Which of 12 aluminium-doped crystals that contain cadmium has a change in volume per atom of -0.72 %, within 0.05 %? The change in volume per atom is calculated with PET-MAD-S 1.6 in UPET, one candidate at a time. Values of the distance to the site's neighbours from earlier calculations are collected below for all candidates.

| candidate | crystal structure | defect | mean distance to neighbours (Å) |
|---|---|---|---|
| CdHgS2 | R3m | Al-doped, cell of 28 atoms | 2.30 |
| Cd2Hg2SeS3 | R3m | Al-doped, cell of 32 atoms | 2.35 |
| MgZn3CdO5 | R3m | Al-doped, cell of 40 atoms | 1.78 |
| Cd | hcp | Al-doped, cell of 36 atoms | 3.11 |
| MgZn2CdS4 | P3m1 | Al-doped, cell of 32 atoms | 2.29 |
| MgZnCd2Se4 | Amm2 | Al-doped, cell of 32 atoms | 2.43 |
| CdS | wurtzite | Al-doped, cell of 36 atoms | 2.31 |
| Nb2Cd3P4 | P-43m | Al-doped, cell of 36 atoms | 2.40 |
| CdSiAs2 | I-42d | Al-doped, cell of 32 atoms | 2.53 |
| HgCdTe2 | P3m1 | Al-doped, cell of 36 atoms | 2.67 |
| Cd3HgSe4 | P3m1 | Al-doped, cell of 32 atoms | 2.46 |
| ZnCdSn2As4 | I-4 | Al-doped, cell of 40 atoms | 2.49 |

Among aluminium-doped crystals that contain cadmium, a larger distance to the site's neighbours has mostly gone with a larger change in volume per atom in earlier results. The search uses this as a guide. The search begins with Al-doped Nb2Cd3P4, which gives -0.98 %. Too low. Next comes Al-doped CdSiAs2, whose distance to the site's neighbours is larger at 2.53 Å, and it gives -0.89 %. The last two results, joined by a straight line, suggest a distance to the site's neighbours near 2.78 Å. Next is Al-doped HgCdTe2 (2.67 Å), the closest remaining, with -0.80 %. Since the result is too low, Al-doped Cd is chosen for its larger distance to the site's neighbours (3.11 Å). It gives -0.73 %. The search is complete, since this crystal's result is within the tolerance.